At which pressure does the mean nearest-neighbour distance of Cu2AsCl (P3m1) come to 2.3418 Å, within 0.0020 Å? The question was answered with r2SCAN calculations carried out in VASP 6.6.1. Runs are available at 0, 1.5, 3 and 4.5 GPa and at no other settings, which means the setting in question can only be one of these.

Starting at 0 GPa, the calculation gives 2.3684 Å.

It is known that pressure usually brings the atoms closer together. With the current value too high, this pointed the search toward 3 GPa, and the run there gave 2.3410 Å. This lies within the tolerance, so the search ends here after two runs.